**Share of Ti replaced by Nb and the lattice parameter b of TiSiGe (F222): locating a target value**

We want the lattice parameter b of TiSiGe (F222) to be 8.3670 Å, within 0.0010 Å. The question is which share of Ti replaced by Nb gives this. Calculations with PET-OMAD-S in UPET answer it. The allowed settings are 0, 8.33, 12.5 and 25 %. We cannot run a calculation at any other setting.

The first run is at 12.5 %. It gives 8.3705 Å. The value is above the target. We do not yet know the direction. A second run at 25 % gives 8.3835 Å. Draw a straight line through the last two results. It meets the target near 9.1 %. We run at 8.33 %, the closest setting. The result is 8.3668 Å. That is within the tolerance, and no further run is needed.